## Choice of biaxial strain in the (001) plane for a target band gap in K2PtCl6 (Fm-3m)

Task: find the biaxial strain in the (001) plane that brings the band gap of K2PtCl6 (Fm-3m) to 2.159 eV (tolerance 0.008 eV). Method: MS2, program: VASP. Before these calculations, the structures were relaxed with r2SCAN. The calculations are restricted to the settings -2.25, -1.5, -0.75 and 0 %.

First run: −0.75 %, result 2.109 eV. This is too low. One run does not show which way to go, so a second run is made at −1.5 %. It gives 2.056 eV. A straight line through the last two runs reaches the target at about −0.04 %. The nearest available setting is 0 %, which gives 2.158 eV. The result lies within the tolerance, and the search stops here, after three runs.